In6TeSe3S2 (single layer): matching a target minimum direct gap through the biaxial strain in its plane

In this example we wanted to know at which biaxial strain in its plane the minimum direct gap of In6TeSe3S2 (single layer) reached 1.240 eV, within 0.040 eV. We answered this with PBE calculations in GPAW. We restricted ourselves to -1.2, 0, +1.2 and +2.4 %, because no calculations could be carried out at any other setting.

The first run, at 0 %, gave 1.554 eV. Too high. One run did not tell us the direction, so we made a second one at +2.4 % and got 1.172 eV. With the target between the results at 0 % and +2.4 %, we chose +1.2 % as the next setting. It gave 1.357 eV. The search ended without a setting that worked. The target of 1.240 eV lay between the results for +1.2 % and +2.4 %, which were neighbours among the available settings, but neither result was within the tolerance. The closer one was +2.4 %, with 1.172 eV. A straight line between the two results reached the target at about +2.0 %.